The task is to find, among 12 crystals of three elements, a crystal with a band gap of 1.93 eV, to within 0.10 eV. Each candidate is calculated separately with HSE06 in VASP. The geometries used here come from earlier relaxations with r2SCAN. Each candidate's mean atomic mass is already available. The table lists it.

| candidate | structure | mean atomic mass (u) |
|---|---|---|
| In4Sb3N | P-43m | 104.8 |
| GeSn3Se4 | P4/mmm | 93.1 |
| In2PN | Pmc2_1 | 68.7 |
| BaMg2N2 | P-3m1 | 42.8 |
| Si2SnO6 | C2 | 30.1 |
| ScPdAs | half-Heusler | 75.4 |
| GaAl3As4 | Amm2 | 56.3 |
| ZrPtSi | Pnma | 104.8 |
| Rb2PtCl6 | Fm-3m | 64.3 |
| Na2PdF4 | P2_1/c | 32.6 |
| ZnHg3Te4 | Cmmm | 147.2 |
| SrCa2Se3 | P-3m1 | 67.4 |

Within crystals of three elements, earlier results show that the band gap is mostly smaller when the mean atomic mass is higher. Candidates are chosen with this in mind. For In2PN, the first candidate, the calculation gives 0.25 eV. This is too low, so the next candidate has a lower mean atomic mass: Na2PdF4, with 32.6 u. It gives 3.39 eV. Drawing a straight line through the last two results gives a mean atomic mass of about 49.4 u for the target. Next, then, is BaMg2N2 (42.8 u), with 1.95 eV. With this result the target of 1.93 eV is met, and the search among the crystals is complete.